The runs below search 10 crystals of space group P3m1 that contain carbon for one whose Debye temperature is 641.4 K, allowing 10.0 K either way. Each run covers one candidate and uses PBE in the unnamed plane-wave code. Listed below is the mean nearest-neighbour distance for each candidate, known from calculations carried out earlier.

```
candidate  mean nearest-neighbour distance (Å)
ZrSnC2                                  2.2014
Nb2WCN2                                 2.2054
In2CO                                   2.2110
NbSiC2                                  1.9748
NbMo3C2N2                               2.1758
HfMoCN                                  2.2191
MoSiC2                                  1.9383
SiC7                                    1.5828
Si5C                                    2.1391
WSi3C4                                  1.9125
```

Among crystals of space group P3m1 that contain carbon, earlier results suggest that the Debye temperature mostly falls as the mean nearest-neighbour distance rises. The search uses this to choose the next candidate.

WSi3C4 is calculated first, with a result of 735.8 K. To bring the result down, the search picks a crystal with a larger mean nearest-neighbour distance: MoSiC2 (1.9383 Å). It gives 643.8 K. This crystal meets the target of 641.4 K, which ends the search.